The goal is to find the pressure at which the lattice parameter c of Al3In2P4N (R3m) comes to 46.82 Å, give or take 0.05 Å. The tool for this is LDA, run in CP2K 2026.2. The calculations could be run only at 0, 2, 4 and 6 GPa.

The search begins at 0 GPa, which gives 47.16 Å. The result is too high. Basic physics says that pressure usually shortens the lattice parameters. This makes 4 GPa the sensible next setting. It returns 46.67 Å.

A linear estimate from the last two runs puts the target near 2.8 GPa. We run at 2 GPa, the nearest setting. The result is 46.91 Å. No setting hits the target. The results for 2 GPa and 4 GPa, two neighbouring settings, bracket 46.82 Å. Both miss by more than the tolerance. The nearest is 2 GPa, which gives 46.91 Å. Drawing a straight line between the two results puts the target at roughly 2.7 GPa.

For reference, the following table collects each run from the text in its original order.

```
pressure (GPa)  c (Å)
0               47.16
4               46.67
2               46.91
```